Which of 10 crystals of space group R3m that contain sulfur has a maximum zone-centre phonon frequency without LO shift of 643.95 cm⁻¹ within 4.00 cm⁻¹? To answer this, the maximum zone-centre phonon frequency without LO shift was calculated candidate by candidate using PET-MAD-S 1.6 in UPET 0.3.1.

Values of the volume per atom from earlier calculations are collected below for all candidates.

| candidate | volume per atom (Å³) |
|---|---|
| Mg2SnPb2S5 | 22.6 |
| MgZn4SeS4 | 20.8 |
| Zn4CdTe2S3 | 24.2 |
| Ge4Te3SeS4 | 24.2 |
| LiSbS2 | 24.9 |
| Cd3Hg2SeS4 | 26.3 |
| Zn4CdSe2S3 | 22.0 |
| Ga2CS | 16.0 |
| CdSnS2 | 29.3 |
| ZnHgSeS | 24.4 |

For crystals of space group R3m that contain sulfur, earlier results indicate that the maximum zone-centre phonon frequency without LO shift tends to be lower when the volume per atom is larger. This was used to select the next candidate.

1. First, Cd3Hg2SeS4 was calculated. The result is 291.04 cm⁻¹.
2. The value lies below the target. Ga2CS, whose volume per atom is smaller at 16.0 Å³, was calculated next and gives 645.82 cm⁻¹.

This crystal meets the criterion, and the search stops here.